The question here is which biaxial strain in the (11-20) plane brings the mean nearest-neighbour distance of Zr2Nb2MoC5 (R-3m) to 2.2745 Å, with a tolerance of 0.0003 Å. The runs were done with MACE-MPA-0 in MACE. Runs are possible only at the following settings: -1.5, 0, +1.5 and +3 %.

The first run, at 0 %, gives 2.2718 Å. Our value is too low. It is known that stretching a crystal usually moves its atoms apart. Following that, we try +3 % and obtain 2.2750 Å. The target lies between the results at 0 % and +3 %, so we try +1.5 %, which lies between them. It gives 2.2737 Å. The search stops without a setting that hits 2.2745 Å within the tolerance. The results for the neighbouring settings +1.5 % and +3 % bracket the target, and +3 % is the closer of the two, at 2.2750 Å. A linear estimate places the target at roughly +2.4 %.